Which of 10 crystals with the spinel structure that contain oxygen has a maximum zone-centre phonon frequency without LO shift of 723 cm⁻¹, within 9 cm⁻¹? We calculate the maximum zone-centre phonon frequency without LO shift for one candidate at a time, with r2SCAN in the unnamed plane-wave code.

Earlier calculations have already provided the mean nearest-neighbour distance of every candidate:

\begin{tabular}{lr}
\hline
candidate & mean nearest-neighbour distance (Å) \\
\hline
CaIn2O4 & 2.203 \\
Na2MoO4 & 1.947 \\
In2CdO4 & 2.188 \\
Mg2SnO4 & 2.000 \\
Mg2TiO4 & 1.908 \\
Sc2ZnO4 & 2.046 \\
MnIn2O4 & 2.114 \\
Ga2CdO4 & 2.028 \\
Mg2SiO4 & 1.778 \\
AlPt2O4 & 1.917 \\
\hline
\end{tabular}

Earlier results for crystals with the spinel structure that contain oxygen show that those with a larger mean nearest-neighbour distance mostly have a lower maximum zone-centre phonon frequency without LO shift. This guides the choice.

1. The first calculation, for MnIn2O4, gives 582 cm⁻¹.
2. Too low. We move to a smaller mean nearest-neighbour distance and take Na2MoO4 (1.947 Å), which gives 910 cm⁻¹.
3. A straight line through the last two results meets the target at a mean nearest-neighbour distance of about 2.042 Å, so we calculate Sc2ZnO4, the nearest remaining at 2.046 Å, and get 634 cm⁻¹.
4. A straight line through the last two results puts the target at a mean nearest-neighbour distance of about 2.014 Å. Of the remaining candidates, Mg2SnO4 comes nearest (2.000 Å) and gives 725 cm⁻¹.

That matches the target of 723 cm⁻¹, so this crystal is the one sought. The search ends after four runs.